The aim is to find the pressure at which HfTa2VO8 (C222) has a volume per atom of 12.82 Å³ (tolerance 0.05 Å³). Calculations were run with r2SCAN in VASP 6.6.1. The available settings are limited to 0, 3, 6, 9 and 12 GPa.

The search begins at 0 GPa, which yields 13.06 Å³. It is known that pressure lowers the volume per atom. As the value at this point was too high, 3 GPa was chosen next and returned 12.82 Å³. This is within the tolerance of the target, so the search ends here.